The goal is the share of In replaced by Ga that brings the lattice parameter a of InP (zinc blende) to 5.550 Å, with a tolerance of 0.020 Å. The runs use PET-MAD-S 1.6+D3(BJ) in UPET. We can run calculations only at 0, 25, 50, 75 and 100 %.

The first run, at 50 %, gives 5.650 Å. To find the direction after a result above the target, we run at 75 % and obtain 5.538 Å.

The target of 5.550 Å is met within the tolerance, so no further run is needed. By interpolation, the runs give about 72.3 % as the setting for exactly 5.550 Å.